**Choosing the pressure for a desired volume per atom in WB (Cmcm)**

Using r2SCAN as run in GPAW, calculations are performed for WB (Cmcm) at several values of the pressure until its volume per atom lies within 0.03 Å³ of 9.84 Å³. Only the settings 0, 5, 10 and 20 GPa are available for the runs.

The search begins at 0 GPa, where the result is 10.36 Å³. So far the value is too high. Since pressure lowers the volume per atom, the next setting should lie on the side that corrects this, and 5 GPa was chosen. It gave 10.21 Å³.

A linear estimate from the last two points puts the target at roughly 17.3 GPa. The next run is therefore made at 20 GPa, the nearest available setting, and gives 9.84 Å³. The result of 9.84 Å³ at 20 GPa is within the tolerance, and 20 GPa is taken as the answer. In all, three runs were needed.

Each of the runs mentioned above is listed in the table that follows, in the order of calculation.

| pressure (GPa) | volume per atom (Å³) |
|---|---|
| 0 | 10.36 |
| 5 | 10.21 |
| 20 | 9.84 |